Biaxial strain in its plane required for a target band gap in GeSe (single layer)

This search determines the biaxial strain in its plane that gives GeSe (single layer) a band gap of 1.021 eV within 0.040 eV. Each run is a PBE calculation in GPAW. Only the following settings can be computed: -3, -1.5, 0, +1.5 and +3 %.

A first run at 0 % yields 1.125 eV. The result lies above the target. With only one run the trend is unknown, so -3 % is tried next and gives 0.658 eV. Runs at -3 % and 0 % lie on either side of the target, so -1.5 % is tried in between, giving 0.947 eV. None of the available settings reaches 1.021 eV within the tolerance. The target lies between the results of the adjacent settings -1.5 % and 0 %, and -1.5 % is the closer of the two at 0.947 eV. Linear interpolation gives an estimate of about -0.9 %.